We ask at which biaxial strain in the (0001) plane the density of GdH3O3 (P6_3/m) reaches 5.338 g/cm³, within 0.007 g/cm³, and answer this with PBE calculations in VASP. It should be kept in mind that the calculations were restricted to -1, -0.5, 0, +0.5 and +1 %.

The first run, at 0 %, gives 5.359 g/cm³. The current value is too high, and the physics offers a clear guide here: stretching a crystal usually lowers its density. Following this, the search turns to +0.5 %, where the value is 5.324 g/cm³. Between the adjacent settings 0 % and +0.5 %, the results enclose the target of 5.338 g/cm³, but each lies outside the tolerance, so no setting qualifies. The closest result, 5.324 g/cm³, comes from +0.5 %. A linear estimate puts the crossing at about +0.30 %.